## Finding the pressure at which Al6C3N2 (R-3m) reaches a chosen lattice parameter c

Using VASP 6.6.1 and PBEsol, we search for the pressure at which Al6C3N2 (R-3m) reaches a lattice parameter c of 39.8535 Å within 0.0400 Å. Calculations are available only at the following settings: 0, 3, 6 and 12 GPa.

To start, we try 3 GPa, which gives 40.0552 Å.

Recall that pressure usually shortens the lattice parameters. The value so far being too high, the next run takes 6 GPa, and the result is 39.8403 Å. This is within the tolerance, so the search ends.